**Picking a candidate from films that contain selenium with a given ionisation energy**

We have 11 films that contain selenium and want the one whose ionisation energy is 5.7 eV, give or take 0.1 eV. Each candidate is calculated separately with PBE in GPAW.

Previous calculations have already provided the mean nearest-neighbour distance of all candidates, as shown here:

| candidate | crystal structure | film | mean nearest-neighbour distance (Å) |
|---|---|---|---|
| InCuSe2(110) | I-42d | 4.2 Å | 2.46 |
| CdHgTeSe(11-20) | R3m | 9.1 Å | 2.69 |
| Zn3Te2Se(11-20) | P3m1 | 4.3 Å | 2.50 |
| GePbSe2(110) | P4/mmm | 11.9 Å | 2.71 |
| MgHg2Te2Se(100) | I-4m2 | 6.9 Å | 2.74 |
| BiSbSe3(100) | Pnma | 5.8 Å | 2.71 |
| Cd2SeS(11-20) | R3m | 8.6 Å | 2.54 |
| PbSe(001) | rock salt | 15.5 Å | 2.97 |
| ZnSe(10-10) | wurtzite | 14.0 Å | 2.44 |
| ZnCdSe2(11-20) | P3m1 | 10.5 Å | 2.50 |
| ZnPbSeS(10-10) | P6_3mc | 6.8 Å | 2.51 |

What helps in picking candidates is that, for films that contain selenium, earlier results mostly pair a larger mean nearest-neighbour distance with a lower ionisation energy.

The first candidate is PbSe(001), and its ionisation energy comes out at 4.5 eV.

That is too low, so the next candidate should have a smaller mean nearest-neighbour distance: ZnPbSeS(10-10), with 2.51 Å. It gives 5.4 eV.

Too low. A smaller mean nearest-neighbour distance should help, so ZnSe(10-10) is next, with a mean nearest-neighbour distance of 2.44 Å, and it gives 5.7 eV.

So this crystal is the one, found after three runs.